The aim is to find, among 13 crystals of space group Immm, a crystal whose maximum zone-centre phonon frequency without LO shift is 883.58 cm⁻¹ to within 30.00 cm⁻¹. The maximum zone-centre phonon frequency without LO shift was computed with HISS in the unnamed code, one candidate at a time. Below, the candidates are listed together with their mean nearest-neighbour distance from earlier calculations.

| candidate | mean nearest-neighbour distance (Å) |
|---|---|
| Y2TaN3O | 2.052 |
| HfTi2C3 | 2.173 |
| Au2Pt | 2.844 |
| Sc2TaN3O | 1.931 |
| PtRh2 | 2.677 |
| Nb2NiSi2 | 2.396 |
| TaAl2N3O | 1.825 |
| Nb2CoSi2 | 2.378 |
| Lu2TaN3O | 2.030 |
| Ti2VC3 | 2.093 |
| La2TaN3O | 2.137 |
| PtRu2 | 2.603 |
| Nb2PtSi2 | 2.462 |

Earlier results for crystals of space group Immm show that those with a larger mean nearest-neighbour distance mostly have a lower maximum zone-centre phonon frequency without LO shift. We use this to guide the choice of candidates.

Starting with Au2Pt, we obtain a maximum zone-centre phonon frequency without LO shift of 138.84 cm⁻¹.

Since the result is too low, we moved to a smaller mean nearest-neighbour distance and calculated Y2TaN3O (2.052 Å), obtaining 798.25 cm⁻¹.

From the last two results, a straight line suggests a mean nearest-neighbour distance of about 1.950 Å. The nearest candidate still available is Sc2TaN3O, with 1.931 Å, and its result is 869.43 cm⁻¹.

Sc2TaN3O meets the target with 869.43 cm⁻¹, after three runs.